The question addressed here was at which biaxial strain in its plane the electron affinity of MoO3 (single layer) would equal 6.855 eV to within 0.030 eV. It was answered with PBE calculations in GPAW. The geometries used here were taken from earlier relaxations with PBEsol. The grid of settings comprised -1.2, 0, +1.2 and +2.4 % only.

A first calculation was made at +1.2 % and gave 6.649 eV. As the first result lay below the target and its dependence on the setting was not yet known, the next run was made at -1.2 %. This gave 6.939 eV.

According to a linear estimate based on the last two runs, the target lay at about -0.5 %. The next run was therefore made at 0 %, giving 6.792 eV. No available setting reproduced the target of 6.855 eV within the tolerance. It lay between the results for the neighbouring settings -1.2 % and 0 %. The better of these was 0 %, with 6.792 eV, and a straight line through both results crossed the target at approximately -0.5 %.